# Finding the pressure that gives HfMoN2 (P-6m2) the wanted lattice parameter c

Question: which pressure brings the lattice parameter c of HfMoN2 (P-6m2) to 5.78 Å, within 0.01 Å? We use PET-OMAD-S calculations in UPET to find out. You can run the calculation at 0, 5, 10 and 15 GPa, but at no other setting.

First we calculate at 15 GPa. This gives 5.71 Å. So far the result is too low. We use a known fact here: pressure usually shortens the lattice parameters. This points to 10 GPa, which gives 5.73 Å. A straight line through the last two runs reaches the target at about -2.5 GPa. The nearest available setting is 0 GPa. It gives 5.78 Å. This is within the tolerance, so the search ends.

Here are all the runs, listed in the order in which they were done.

```
pressure (GPa),c (Å)
15,5.71
10,5.73
0,5.78
```